### Matching a target net spin moment per atom within a set of crystals of space group Immm

In this exercise, we search 8 crystals of space group Immm for one with a net spin moment per atom of 1.32 μB, to within 0.05 μB. Each candidate is calculated separately with r2SCAN+rVV10 in the unnamed code. The following table shows the volume per atom for all candidates, known from earlier calculations.

```
candidate	volume per atom (Å³)
AlIn2Fe3Co6	12.4
Ir3WO8	10.8
Fe2CoPt	12.6
Mg2NiO3	9.1
HfVSn2O8	11.6
BaSrCu6O8	13.8
Sr2FeO3	14.8
Al2InFe3Co6	11.8
```

Earlier results for crystals of space group Immm show that those with a larger volume per atom mostly have a larger net spin moment per atom. We use this to guide the choice.

1. For Fe2CoPt, our first candidate, the calculation gives 2.07 μB.
2. That is too high, so the next candidate should have a smaller volume per atom: HfVSn2O8, with 11.6 Å³. It gives 0.08 μB.
3. Fitting a straight line through the last two results, the target lies near a volume per atom of 12.2 Å³. So we try AlIn2Fe3Co6, with a volume per atom of 12.4 Å³, and obtain 1.34 μB.

This lies within the tolerance of the target, so we have found our crystal.